Picking one of the crystals that contain rubidium by its minimum direct gap

We go through 11 crystals that contain rubidium one at a time, computing the minimum direct gap with PW91 in GPAW 26.7.0, until one lands within 0.1 eV of 1.3 eV. The structures come from an earlier relaxation with PBE, a different method from the one used here.

For guidance we list the known mean atomic mass of each candidate:

```
candidate      structure  mean atomic mass (u)
Rb4AgCl5            Immm                  62.7
RbAgSe            I4/mmm                  90.8
RbHO                Cmcm                  34.2
RbAgS             I4/mmm                  75.1
Rb2PbO3           Cmc2_1                  71.0
Cs3Rb2KBr3Cl3       Cmm2                  79.6
Rb2PtC2            P-3m1                  78.0
RbAgO             I4/mmm                  69.8
RbAsF6               R-3                  34.3
Cs3Rb3Br2O2         Fmmm                  84.7
CsRbZrCl6          F-43m                  58.0
```

For crystals that contain rubidium, earlier results link a higher mean atomic mass to a smaller minimum direct gap in most cases. That guides which candidate comes next.

We begin the search at RbAgO, which yields 1.5 eV. Since the value is too high, we try Rb2PbO3, which has a higher mean atomic mass (71.0 u). Result: 1.3 eV. The result meets the target of 1.3 eV, so this crystal is the answer.